# Among crystals that contain indium: which crystal has the volume per atom we need

Our candidates are 13 crystals that contain indium. The goal is a volume per atom of 26.7 Å³, within 0.5 Å³. Each calculation uses MACE-MPA-0 in MACE 0.3.16 and covers one crystal. We do not need to calculate the mean atomic mass. It is known for all candidates:

| candidate | mean atomic mass (u) |
|---|---|
| Sc2In2BN5 (R3m) | 40 |
| GaIn3Cu4O8 (P2/m) | 50 |
| GaIn4As2P3 (Cm) | 77 |
| Ga3InO6 (R3) | 42 |
| AlGaIn2S6 (P-6m2) | 52 |
| GaInO3 (R32) | 47 |
| Ba3In2O6 (I4/mmm) | 67 |
| AlGa2InP4 (P-42m) | 51 |
| ScGaIn2O6 (P-6m2) | 44 |
| Ga3InP4 (Cm) | 56 |
| InGeSbS4 (I-4m2) | 62 |
| Ca2InPO2 (I4/mmm) | 43 |
| Ba2LaInCu2O7 (Pmm2) | 59 |

Among crystals that contain indium, a higher mean atomic mass mostly goes with a larger volume per atom, according to earlier results. That helps us pick the next candidate. We start with Sc2In2BN5. The result is 11.1 Å³. That is too low. So next we pick a crystal with a higher mean atomic mass: Ba3In2O6, at 67 u. It gives 18.1 Å³. The result is too low. We move to a higher mean atomic mass and take GaIn4As2P3 (77 u). It gives 26.8 Å³. That is close enough to 26.7 Å³. This crystal is the one we wanted.